We searched for the biaxial strain in the (001) plane at which the mean nearest-neighbour distance of Si3Sn (P-4m2) equals 2.4675 Å to within 0.0010 Å. All runs used optB88-vdW as implemented in SIESTA 5.4.2. Runs can be performed at -0.75, 0, +0.75 and +1.5 %, and at no other setting.

A first calculation at 0 % yielded 2.4760 Å.

So far the result is too high. It is known that stretching a crystal usually moves its atoms apart. The search therefore moves to -0.75 %. There the value is 2.4678 Å. This meets the tolerance. In total, the search required two runs.